My target is a lattice parameter a of 6.070 Å for TiCo2Sn (Heusler), with a tolerance of 0.003 Å. I vary the pressure and calculate each setting with PBE in VASP 6.6.1. My runs are restricted to 0, 1.5, 3 and 4.5 GPa.

My first calculation was at 0 GPa. The result is 6.087 Å.

The value so far was too high. Since pressure usually shortens the lattice parameters, I moved to 1.5 GPa, on the side this points to, and obtained 6.069 Å.

This meets the target within the tolerance, so I concluded the search after two runs.